The aim is to find the thickness of a film with (100) faces at which the work function of NbReGe4 (C2/m) reaches 4.51 eV, within 0.02 eV. This is determined by calculations with PBEsol in Quantum ESPRESSO. Runs can be performed at 4.1, 8.3, 12.4 and 16.5 Å, and at no other setting.

The first run, at 8.3 Å, gives 4.67 eV. Being too high, and with the direction not yet known from one run, the result calls for a second run at 4.1 Å. This gives 4.52 eV. With 4.52 eV at 4.1 Å, the target of 4.51 eV is met. In total, two runs were made.